Calculations with PBE in VASP 6.6.1 were run for Al5GaAs6 (Pmm2) to find the share of As replaced by P giving a lattice parameter b of 12.1004 Å, within 0.0200 Å. Calculations were possible only at 0, 16.7, 66.7, 83.3 and 100 %, so the search was restricted to these settings.

We started at 0 %, which gave 12.1761 Å. The first result, obtained at the end of the available range, was too high. Only one direction was left to search, and 16.7 % was tried next. It gave 12.0944 Å.

With this result inside the tolerance, the search was complete after two runs. Interpolation between the runs placed the exact value of 12.1004 Å at about 15.5 %.